## Lattice parameter a of LaGa2Ni (Cmmm) as a function of pressure

Goal: find the pressure at which the lattice parameter a of LaGa2Ni (Cmmm) equals 4.07 Å to within 0.01 Å. Method: PBEsol calculations in SIESTA 5.4.2. The available settings are 0, 3, 6, 9 and 12 GPa. Values between them cannot be run.

The first setting tried is 0 GPa, which gives 4.21 Å.
The next run uses 6 GPa and gives 4.13 Å. This choice follows from two facts: the value so far is too high, and pressure usually shortens the lattice parameters.
The last step went the right way but not far enough. The next run is further on, at 9 GPa. It gives 4.10 Å.
The linear estimate from the last two runs is about 12.0 GPa. At 12 GPa, the nearest available setting, the result is 4.07 Å.
This result is within the tolerance, and the search ends after four runs.